Finding the biaxial strain in the (001) plane at which Si3N4 (Fd-3m) reaches a target mean nearest-neighbour distance

The mean nearest-neighbour distance of Si3N4 (Fd-3m) depends on the biaxial strain in the (001) plane. Runs with PBEsol in VASP are used to find where it comes to 1.7943 Å, within 0.0020 Å. Runs can only be done at -2.4, -1.2, 0, +1.2 and +2.4 %. Nothing in between is available.

We start at 0 % and obtain 1.8067 Å. We know that stretching a crystal usually moves its atoms apart. With the value so far too high, the next setting to try is -1.2 %. It gives 1.7945 Å. The target of 1.7943 Å is met within the tolerance, and the search finishes after two runs.